For NbW7 (P-4m2), the strain along [100] under uniaxial stress is sought at which the density comes to 17.86 g/cm³ (within 0.01 g/cm³). Calculations with PBEsol in Quantum ESPRESSO were used for this. Apart from -0.8, 0, +0.8 and +1.6 %, no settings are accessible to the runs.

Starting at +0.8 %, the result is 17.69 g/cm³. The value so far is too low. Since stretching a crystal usually lowers its density, the next run uses 0 %, which gives 17.78 g/cm³. The linear estimate based on the last two points is about -0.71 %. Since -0.8 % is the nearest setting that can be used, it was run next and yields 17.86 g/cm³. This falls within the tolerance, so the search is complete after three runs.

For reference, the complete set of runs is given below, in the order in which they were performed.

| strain (%) | density (g/cm³) |
|---|---|
| 0.8 | 17.69 |
| 0 | 17.78 |
| -0.8 | 17.86 |